## Target density in crystals that contain hafnium

Which of 14 crystals that contain hafnium has a density of 10.072 g/cm³ within 0.300 g/cm³? Candidates calculated in turn with rVV10 using Quantum ESPRESSO 7.5. Table of candidates with mean atomic mass, known in advance:

| candidate | structure | mean atomic mass (u) |
|---|---|---|
| HfSe2 | P6_3/mmc | 112.14 |
| Hf2HC | R-3m | 92.50 |
| HfS2 | CdI2 type | 80.87 |
| HfC | P6_3/mmc | 95.25 |
| HfN | rock salt | 96.25 |
| HfSi2O6 | C222 | 36.74 |
| Hf2Cd | I4/mmm | 156.46 |
| HfSnO4 | Cmmm | 60.20 |
| ZrHfTe2Se2 | P2/m | 113.81 |
| MgHfAs2 | I-42d | 88.16 |
| HfS2 | P6_3/mmc | 80.87 |
| HfPtSi | half-Heusler | 133.89 |
| HfPtS4 | P2/m | 83.64 |
| HfO2 | P4_2/nmc | 70.16 |

Earlier results for crystals that contain hafnium show that a higher mean atomic mass mostly goes with a higher density. This guides the choice of candidates here.

Run 1, HfSi2O6: density 3.519 g/cm³. This is too low, so the next candidate has a higher mean atomic mass: HfN, with 96.25 u. It gives 13.380 g/cm³. Above target. The next candidate, HfSnO4, has a lower mean atomic mass of 60.20 u and returns 7.773 g/cm³. Estimate by straight line: mean atomic mass ≈ 74.98 u. Next HfO2 (70.16 u): 10.222 g/cm³. This crystal fits. No further candidates checked.